Our target is an electron affinity of 4.340 eV for WMoSe4 (single layer), with a tolerance of 0.020 eV. The setting we vary is the biaxial strain in its plane, and each run uses r2SCAN in GPAW. The available settings are 0, +1, +2 and +3 %. Calculations at any other setting cannot be requested.

Our first setting is 0 %. The result is 3.906 eV.

With the first result too low and the first setting already at the edge of the range, there is only one direction left to search. Running +1 % next gives 4.055 eV.

Drawing a straight line through the last two results, we expect the target near +2.9 %. We run the closest available setting, +3 %, and get 4.344 eV.

With that, the target is reached within the tolerance and the workflow stops.